### Search over biaxial strain in the (0001) plane for a target density in LaLuAl2O6 (R32)

For LaLuAl2O6 (R32), runs with r2SCAN in VASP search for the biaxial strain in the (0001) plane that brings the density to 7.498 g/cm³, within 0.030 g/cm³. At settings other than -2.4, -1.2, 0, +1.2 and +2.4 %, no runs can be done.

At 0 %, the first run gives 7.378 g/cm³. So far the result is too low. Because stretching a crystal usually lowers its density, the search turns to −1.2 %. The run there gives 7.514 g/cm³. This falls within the tolerance, so the search for 7.498 g/cm³ ends with two runs. Between the runs, an interpolation places exactly 7.498 g/cm³ at about −1.06 %.